The task is to find the biaxial strain in the (100) plane that brings the strain normal to the plane of HfTiOs2As2 (Amm2) to 1.2 %, within 0.2 %, with LDA calculations in VASP. Calculations are available only at -1, -0.5, +0.5 and +1 %.

Starting at +0.5 %, the result is -0.6 %. Since a crystal that is stretched in a plane usually gets thinner across it and the present value is too low, -0.5 % is the natural next setting. It yields 0.5 %. Drawn through the last two runs, a straight line meets the target at about -1.14 %. The next run is at -1 %, the nearest setting, and gives 1.1 %. With this value inside the tolerance, no further runs are needed.